Using ABINIT with PBEsol, we look for the biaxial strain in the (001) plane at which the strain normal to the plane of BP (zinc blende) comes to 1.42 %, to within 0.10 %. At settings other than -3, -1.5, +1.5 and +3 %, no runs can be done.

A first calculation at +3 % returns -1.40 %.
Next is -1.5 %, chosen because a crystal that is stretched in a plane usually gets thinner across it and the value so far is too low. It gives 0.70 %.
By a linear estimate, the target lies at about -3.0 %. Running at the nearest setting, -3 %, yields 1.39 %.
This falls within the tolerance, so the search for 1.42 % ends with three runs.